Which of 9 crystals that contain aluminium has a band gap of 1.22 eV, within 0.10 eV? We calculate the band gap one candidate at a time with PBEsol in the unnamed code. From earlier calculations, the mean nearest-neighbour distance is already known for every candidate:

| candidate | structure | mean nearest-neighbour distance (Å) |
|---|---|---|
| Ba2TaAlO6 | Fm-3m | 2.1378 |
| AlGa3SbAsP2 | Amm2 | 2.4099 |
| Ti4AlRu5 | P4/mmm | 2.6055 |
| Sc3Al5N8 | Pm | 1.9241 |
| Al2Ir | P-62m | 2.5693 |
| AlFeNiIr | Pmmm | 2.5557 |
| AlAg2 | Cmcm | 2.7553 |
| BaNb2Al2Pb3O12 | I4mm | 2.0899 |
| AlIn2P3 | P3m1 | 2.4494 |

Among crystals that contain aluminium, a larger mean nearest-neighbour distance has mostly gone with a smaller band gap in earlier results. We use that to guide the choice.

First up is Ba2TaAlO6, with a band gap of 3.65 eV. The value lies above the target, and Ti4AlRu5, whose mean nearest-neighbour distance of 2.6055 Å is larger, is tried next. The result is 0.00 eV. Drawing a straight line through the last two points, the target should sit at a mean nearest-neighbour distance near 2.4492 Å. The closest remaining candidate is AlIn2P3 at 2.4494 Å, which gives 1.17 eV. This is the crystal we were looking for, so the search stops here.